We want the biaxial strain in the (001) plane at which CaLi2GeO4 (I-42m) has a mean nearest-neighbour distance of 1.891 Å, within 0.001 Å. To find it, runs are made with r2SCAN+rVV10 in VASP. Only the settings -1.5, -1, -0.5 and 0 % are available for calculation.

We begin at 0 %, which gives 1.900 Å. So far the result is too high. Given that stretching a crystal usually moves its atoms apart, the setting on the side indicated is -1 %, and it yields 1.891 Å. The value lies inside the tolerance, so the search finishes with two runs.